Task: find which of 14 crystals of space group R-3m had a density of states near the Fermi level of 0.73 states/eV per atom, within 0.02 states/eV per atom. The density of states near the Fermi level was calculated with LDA (VWN) in FLEUR MaX-R8.1, one candidate at a time. The calculations started from structures already relaxed with rev-vdW-DF2. Listed below is the mean atomic mass of each candidate, known in advance.

| candidate | mean atomic mass (u) |
|---|---|
| PtSbTe3 | 139.9 |
| InPbTe | 149.9 |
| InPbSe | 133.7 |
| VS2 | 38.4 |
| Al4Se3 | 49.3 |
| In2SnTe4 | 122.7 |
| Zr3Te4 | 112.0 |
| PdBr2 | 88.7 |
| NbS2 | 52.3 |
| In4Se3 | 99.5 |
| GeSb2Te4 | 118.1 |
| TaS2 | 81.7 |
| FeCl2 | 42.2 |
| MnS2 | 39.7 |

Among crystals of space group R-3m, a higher mean atomic mass had mostly gone with a lower density of states near the Fermi level in earlier results. The search was steered by this.

A first calculation on In4Se3 gave a density of states near the Fermi level of 0.44 states/eV per atom. Result too low. Moved to a lower mean atomic mass with NbS2 (52.3 u): 0.59 states/eV per atom. The last result was below the target. Next was VS2, chosen for its lower mean atomic mass of 38.4 u, and it gave 0.72 states/eV per atom. Its result lay within the tolerance, so this was the crystal looked for. The search ended after three runs.